Locating the pressure at which Al2SbP (P-4m2) attains a target band gap

Objective: the pressure at which Al2SbP (P-4m2) has a band gap of 0.389 eV, to within 0.007 eV. Method: PBEsol as implemented in VASP. Calculations are available only at the following settings: 0, 1, 2 and 4 GPa.

The first setting, 0 GPa, yields 0.521 eV.

An extreme setting was tried first. Its result was too high, which leaves only the settings on one side of it. Of these, 1 GPa is run next and gives 0.498 eV.

Proceeding in the same direction to 2 GPa gives 0.460 eV.

From a straight line through the last two runs, the target lies at about 3.9 GPa. The run at 4 GPa, the closest available setting, gives 0.389 eV.

As this is within tolerance of the target value, no further runs are needed.